Task: determine the strain along [100] under uniaxial stress for which the uniaxial stress of Si4Ge3C (Amm2) equals 1.80 GPa to within 0.40 GPa, using PET-OMAD-S calculations in UPET. The available settings are -3, -1.5, +1.5 and +3 %. Runs cannot be performed anywhere else.

We start at −1.5 % and obtain −1.97 GPa. At present the value is too low. It is known that more stretching needs more tensile stress, so the search moves to +1.5 %. This gives 1.95 GPa.

This is within the tolerance of the target, so the search ends here. Interpolation between the runs puts the exact value of 1.80 GPa at about +1.39 %.